We looked among 12 crystals that contain indium for one whose maximum zone-centre phonon frequency without LO shift came to 320.51 cm⁻¹, within 20.00 cm⁻¹, calculating one candidate after another with PET-OMat-S+D3(BJ) in UPET 0.3.1. Below are the candidates together with their bulk modulus, as found in earlier calculations.

```
candidate    structure  bulk modulus (GPa)
In8Se5S3            Cm                28.1
In3AsP2             Cc                60.6
InBiSe3           C2/m                36.3
GaInSeS             Cm                28.8
Sc2AlInN4         R-3m               202.5
Ga3InSb4         P-4m2                47.9
In3BN4          Cmc2_1               149.6
InAs          wurtzite                52.8
Y3Sc2InN6         P2/m               172.0
Ga3InSe4            Cm                30.5
Ga7InTe3Se5       P3m1                28.4
AlGa4InAs6          R3                63.8
```

The choice of candidates drew on a pattern seen earlier in crystals that contain indium: where the bulk modulus was higher, the maximum zone-centre phonon frequency without LO shift was mostly higher as well.

The first candidate was Sc2AlInN4, with a maximum zone-centre phonon frequency without LO shift of 669.86 cm⁻¹.

That was too high, so the next candidate had a lower bulk modulus: In3AsP2, with 60.6 GPa. It gave 325.96 cm⁻¹.

The match was close enough to 320.51 cm⁻¹, and the search among the crystals ended with this one.